The search covers 8 films with (110) faces and looks for an ionisation energy of 5.45 eV, allowing 0.05 eV. Candidates are calculated singly with r2SCAN+D3(BJ), using GPAW. Structural relaxation was carried out earlier with PBEsol, and the relaxed structures served as input for these calculations. For each candidate, the band gap is known from previous calculations. The values are as follows.

\begin{tabular}{lrrr}
\hline
candidate & crystal structure & film & band gap (eV) \\
\hline
InAs(110) & zinc blende & 6.5 Å & 0.628 \\
GaCuSe2(110) & I-42d & 7.9 Å & 1.445 \\
Cd2SeS(110) & – & 9 Å, S at the surface & 1.811 \\
HgTe(110) & zinc blende & 11.5 Å & 0.720 \\
BP(110) & zinc blende & 16.0 Å & 0.617 \\
NaCl(110) & rock salt & 5.9 Å & 4.882 \\
GaSb(110) & zinc blende & 13.0 Å & 0.674 \\
AlP(110) & zinc blende & 3.9 Å & 2.609 \\
\hline
\end{tabular}

In earlier results for films with (110) faces, crystals whose band gap is larger mostly have an ionisation energy that is higher, which serves as a guide for the selection.

Beginning with GaSb(110), the workflow obtains an ionisation energy of 4.70 eV.

The result falls short of the target, so the search moves to AlP(110), whose band gap of 2.609 eV is larger. It gives 6.30 eV.

From the last two points, a linear estimate suggests a band gap of roughly 1.581 eV. The candidate nearest to this is GaCuSe2(110), with 1.445 eV, and its result is 5.29 eV.

A straight line through the last two results puts the target at a band gap of about 1.629 eV. Of the remaining candidates, Cd2SeS(110) comes closest with 1.811 eV, and it gives 6.10 eV.

The search ends here without a match. Taken together, the results so far and the rule that guided the search place the wanted crystal at a band gap between 1.445 eV and 1.811 eV, yet none of the untried candidates falls in that range. The closest result came from GaCuSe2(110), at 5.29 eV.